Finding a crystal with the wanted longitudinal speed of sound among crystals of space group R-3m

Which of 14 crystals of space group R-3m has a longitudinal speed of sound of 6.22 km/s, within 0.20 km/s? We calculate the longitudinal speed of sound one candidate at a time with PET-MAD-S 1.6 in UPET 0.3.1.

For each candidate, the volume per atom from earlier calculations is as follows.

| candidate | volume per atom (Å³) |
|---|---|
| MgZnSe2 | 19.744 |
| Hg2SeS | 22.532 |
| Zr3Hf2N5 | 11.959 |
| Ta2GeC | 14.237 |
| ZrHf4N5 | 11.739 |
| NaYF4 | 13.808 |
| CaPbF4 | 15.452 |
| CuAgSn | 19.251 |
| ScAl2InN4 | 10.071 |
| MgPbS2 | 22.074 |
| Si3Ge3N8 | 9.031 |
| Sr3P2O8 | 12.763 |
| Zr2HfTa2N5 | 11.438 |
| Hf2Mo2CN3 | 11.179 |

Earlier results for crystals of space group R-3m show that those with a larger volume per atom mostly have a lower longitudinal speed of sound, which helps choose where to look next. Our first calculation is for Hg2SeS and gives 3.01 km/s. That is too low, so a crystal with a smaller volume per atom is next: CaPbF4, whose volume per atom is 15.452 Å³. It gives 4.49 km/s. Below the target. Hf2Mo2CN3 has a smaller volume per atom, 11.179 Å³, and gives 6.23 km/s. This crystal meets the requirement, which finishes the search after three runs.